### Finding the pressure that gives MgMnSe2 (P-4m2) a chosen lattice parameter a

At which pressure does the lattice parameter a of MgMnSe2 (P-4m2) reach 4.1572 Å, within 0.0020 Å? Calculations with r2SCAN in the unnamed plane-wave code answer this. We are restricted to the settings 0, 0.5, 1 and 1.5 GPa, since these are the only ones for which calculations can be run.

We begin at 1 GPa and obtain 4.1433 Å. The value so far is too low. Since pressure usually shortens the lattice parameters, the next setting lies on the side that corrects this, and it is 0.5 GPa. It gives 4.1562 Å. The result meets the target of 4.1572 Å within the tolerance, which ends the search after two runs.